For WMoN2 (P-3m1), the biaxial strain in the (10-10) plane is changed until the density comes to 12.580 g/cm³, within 0.020 g/cm³. Method: MACE-MPA-0. Program: MACE 0.3.16. Runs are available only at 0, +0.8, +1.6 and +2.4 %.

The search starts at 0 %. The result is 12.835 g/cm³.
So far the value is too high. The search moves to +1.6 % because stretching a crystal usually lowers its density. Result: 12.582 g/cm³.
That is close enough to 12.580 g/cm³. Search done after two runs.